We searched 11 crystals that contain zinc for one with a shear modulus of 35.22 GPa, within 1.00 GPa. Each candidate was calculated in turn with MACE-MPA-0 in MACE.

The table below lists the mean nearest-neighbour distance of each candidate from earlier calculations.

| candidate | structure | mean nearest-neighbour distance (Å) |
|---|---|---|
| Mg2Zn3CdO6 | P31m | 2.005 |
| Zn5SeS4 | Cm | 2.370 |
| Mg2ZnHg3O6 | C2/m | 2.044 |
| Zn2AgBiO4 | Pmc2_1 | 2.089 |
| Zn5SeS4 | R3m | 2.367 |
| Zn2TeSe | P-6m2 | 2.754 |
| MgZnCdO3 | Imm2 | 2.040 |
| MgZn6O7 | Imm2 | 2.000 |
| Sc4ZnCdO8 | R3m | 2.047 |
| ZnCd2Hg3Te6 | P1 | 2.798 |
| CdZnS2 | P3m1 | 2.421 |

The choice of candidates followed a trend from earlier results for crystals that contain zinc. In these, the shear modulus mostly falls as the mean nearest-neighbour distance rises. The first candidate is Zn5SeS4 (R3m). Its shear modulus is 30.10 GPa. The value is too low. The next candidate, Zn2AgBiO4, has a smaller mean nearest-neighbour distance of 2.089 Å and gives 15.13 GPa. Zn2AgBiO4 does not follow the rule of thumb, since its result lies further from the target. The mean nearest-neighbour distance is not the only factor. To raise the result, we chose MgZn6O7, whose mean nearest-neighbour distance is smaller (2.000 Å). This gives 42.34 GPa. A straight line through the last two results points to a mean nearest-neighbour distance near 2.023 Å. The nearest candidate left is MgZnCdO3 (2.040 Å), and it gives 31.25 GPa. To raise the result, we chose Mg2Zn3CdO6, whose mean nearest-neighbour distance is smaller (2.005 Å). This gives 34.58 GPa. This is the crystal that was sought.